The task is to find the strain along [11-20] under uniaxial stress at which ZrHfTiN3 (P3m1) has a density of 9.07 g/cm³, within 0.01 g/cm³. I use PBEsol calculations in VASP 6.6.1 for it. I can run the calculations at 0, +0.8, +1.6 and +2.4 % and at no other settings.

At 0 %, the first run comes out at 9.18 g/cm³. So far the value comes out too high. I choose +1.6 % next because stretching a crystal usually lowers its density, and it gives 9.11 g/cm³.

Drawing a straight line through the last two results, I expect the target near +2.51 %. I run the nearest available setting, +2.4 %, and get 9.07 g/cm³. That is within the tolerance, and the search stops here.